Among 12 crystals of space group P6_3/mmc, one with an elastic constant C44 of 188 GPa, within 5 GPa, is sought. Candidates are calculated one at a time with HSE06 in the unnamed plane-wave code.

Earlier calculations supply the formation energy of the candidates, which the table below collects.

| candidate | formation energy (eV/atom) |
|---|---|
| LaZnSi | −0.72 |
| LuTaN2 | −1.61 |
| Al3Co | −0.31 |
| YTaN2 | −1.56 |
| Ta2Al3Pt | −0.74 |
| CdWN2 | −0.03 |
| Nb2Al3Ni | −0.59 |
| Ti2In | −0.15 |
| Ta2Al3Ir | −0.69 |
| Al3Rh | −0.80 |
| Nb2Al3Pt | −0.81 |
| ZnWN2 | −0.31 |

Since earlier results for crystals of space group P6_3/mmc mostly pair a higher formation energy with a lower elastic constant C44, the search is steered accordingly.

1. The calculation for Al3Rh, taken first, yields 58 GPa.
2. Since the result is too low, LuTaN2 is taken next, with its lower formation energy of −1.61 eV/atom. It gives 202 GPa.
3. The last two results, joined by a straight line, point to a formation energy of about −1.53 eV/atom. Of the remaining crystals, YTaN2, with −1.56 eV/atom, is closest and gives 185 GPa.

The result meets the target of 188 GPa within the tolerance, so this is the crystal sought.